I looked for a crystal among 10 crystals that contain molybdenum whose density of states near the Fermi level is 0.663 states/eV per atom, allowing 0.020 states/eV per atom either way, using r2SCAN in Quantum ESPRESSO 7.5 on one candidate at a time. The geometries come from an earlier relaxation with PBEsol.

The candidates and their mean atomic masses, which are already known:

```
candidate,mean atomic mass (u)
MoN (wurtzite),55.0
Co3Mo (P6_3/mmc),68.2
NbMoN2 (P4/mmm),54.2
CoW6Mo (P-6m2),157.2
Ti3Mo2N5 (Immm),40.6
FeMo (Cmme),75.9
Ti2NbMo3 (Cmmm),79.4
NbCoRuMo (Pmmm),87.2
TaW2Mo3 (Pm),139.4
MoN (NiAs type),55.0
```

I rely on a trend seen in earlier results for crystals that contain molybdenum: those with a higher mean atomic mass mostly have a higher density of states near the Fermi level. The first run, on NbMoN2, gives 0.578 states/eV per atom. The value falls short, so the next candidate is Co3Mo, with the higher mean atomic mass of 68.2 u. I get 0.672 states/eV per atom. That matches the target of 0.663 states/eV per atom, so the search ends here after two runs.